**A crystal with a chosen minimum direct gap among crystals that contain bismuth**

Among 14 crystals that contain bismuth, we look for a crystal whose minimum direct gap equals 2.36 eV within 0.10 eV. Each candidate is calculated in turn with PBEsol in VASP 6.6.1. Earlier calculations report the mean nearest-neighbour distance of all candidates, and the table below summarises these values.

```
candidate	structure	mean nearest-neighbour distance (Å)
SrBi2O6	P-31m	2.1702
AlBiO3	Imma	2.0109
ScBiSO2	I4mm	2.3220
Ca2ScBiO6	R-3	2.1362
SiBi12O20	I23	2.0467
GaBiO3	R-3	2.0066
ScAl2BiO6	I-42m	1.9658
BiSbN2O	Cc	2.1114
NaBiPI	R3m	2.9162
Cd2AgBiO4	Pmc2_1	2.1621
ZrPbBi2O6	I-42m	2.2406
Sr3BiN	Pm-3m	2.8044
Rb2CuBiCl6	P-3m1	2.7583
TaBi2PO8	P2/c	1.8079
```

Among crystals that contain bismuth, a larger mean nearest-neighbour distance mostly goes with a smaller minimum direct gap in earlier results. We use this trend to choose the next candidate.

The search begins with Rb2CuBiCl6, which yields 1.96 eV. Being below the target, this points to a crystal with a smaller mean nearest-neighbour distance, and ScBiSO2, at 2.3220 Å, yields 2.30 eV. This crystal meets the requirement, and no further candidates need checking.